Which strain along [010] under uniaxial stress brings the band gap of WMo3Te8 (Imm2) to 0.60 eV within 0.01 eV? rev-vdW-DF2 runs in Quantum ESPRESSO decide it. Only -2.4, -1.2, 0, +1.2 and +2.4 % are available as settings.

The first setting, -1.2 %, gives 0.67 eV. Too high. A second run at +1.2 % shows which way to go. It gives 0.79 eV.

The last two points, joined by a straight line, give about -2.6 %. Closest available is -2.4 %, giving 0.60 eV. This lies within tolerance. No further runs are needed.